**The minimum direct gap of HfSiC2 (P-4m2) as a function of biaxial strain in the (001) plane**

The question here: at what biaxial strain in the (001) plane does the minimum direct gap of HfSiC2 (P-4m2) reach 0.16 eV, within 0.02 eV? We answer it with LAK calculations in VASP 6.6.1. In this set of calculations, runs are possible at -0.75, 0, +0.75 and +1.5 % and nowhere in between.

The first run, at 0 %, gives 0.26 eV. This lies above the target. To see which way the value moves, we run at +1.5 % as well and get 0.48 eV. The last two runs, joined by a straight line, point to roughly -0.68 %. We take -0.75 %, the nearest option, which gives 0.15 eV. This lands close enough to 0.16 eV, and we stop.